# Tuning the density of RuO4 (C2/c) by biaxial strain in the (001) plane

Find the biaxial strain in the (001) plane at which RuO4 (C2/c) has a density of 3.88 g/cm³, within 0.01 g/cm³. The runs use r2SCAN+D3(BJ) in VASP 6.6.1. We may compute the crystal at -2, -1, 0, +1 and +2 % and at no other setting.

Start at 0 %: the result is 3.77 g/cm³. So far the result is too low, and stretching a crystal usually lowers its density. This points to −1 %, which gives 3.82 g/cm³.

The last two runs, joined by a straight line, meet the target at about −2.2 %. At −2 %, the nearest setting, the result is 3.88 g/cm³. Close enough to 3.88 g/cm³, within the tolerance. Done.

The complete sequence of runs is given in the table that follows.

```
strain (%)  density (g/cm³)
0                      3.77
−1                     3.82
−2                     3.88
```